We want the thickness of a film with (010) faces at which Li2Ga (Cmcm) has a surface energy of 1.044 J/m², give or take 0.008 J/m², and find it with PET-OMAD-S in UPET. The runs are restricted to 4.7, 9.4, 14 and 18.7 Å. No other settings can be used.

The search begins with a run at 9.4 Å, giving 1.196 J/m². This is above the target. With only one point, the direction is not yet clear, so we try 14 Å next, which gives 1.205 J/m². Wrong direction, then: the next run is on the other side, at 4.7 Å, and gives 1.049 J/m². The result lies within the tolerance, which ends the search after three runs.